The aim is to find the pressure that brings the lattice parameter a of CoNiRuSi6 (P3m1) to 3.7422 Å, to within 0.0100 Å. Each run is a calculation with SevenNet-0 in SevenNet. Calculations are available only at 0, 5, 10 and 15 GPa.

The calculation at 5 GPa, the first in the series, gives 3.7656 Å. So far the value is too high. It is known that pressure usually shortens the lattice parameters, and this points to 10 GPa as the next setting. The calculation there gives 3.7155 Å. The search ends without a match. Between 5 GPa and 10 GPa, two adjacent settings, the result crosses the target of 3.7422 Å, although neither comes within the tolerance. Of the two, 5 GPa comes closest with 3.7656 Å. Interpolating linearly gives a setting of about 7.3 GPa.